A density of 4.006 g/cm³, within 0.070 g/cm³, is wanted from one of 9 crystals that contain selenium. Calculations with PBE+D3(BJ) in the unnamed code test the candidates one after another. As a guide, here is the known mean atomic mass of every candidate.

```
candidate   structure  mean atomic mass (u)
V2W2SeS7           Pm                 64.41
In6TeSe3S2         Cm                 93.13
Hf2TeSe2S          Pm                112.43
HfSeS           P-3m1                 96.51
NbMo3Se8           Pm                 84.38
V2Se3S          P-3m1                 61.81
TeSe3          P3_121                 91.13
Se3O4            Pmmm                 42.99
InSbTeSe2         R3m                104.42
```

Among crystals that contain selenium, those with a higher mean atomic mass mostly have a higher density, according to earlier results. The search follows this.

1. The first candidate is InSbTeSe2. Its density comes out as 6.305 g/cm³.
2. That is too high. So we take a crystal with a lower mean atomic mass: V2Se3S, at 61.81 u. It gives 5.537 g/cm³.
3. We need to come down, so we choose Se3O4, whose mean atomic mass is lower, at 42.99 u. This gives 4.033 g/cm³.

So this crystal is the one. The search took three runs.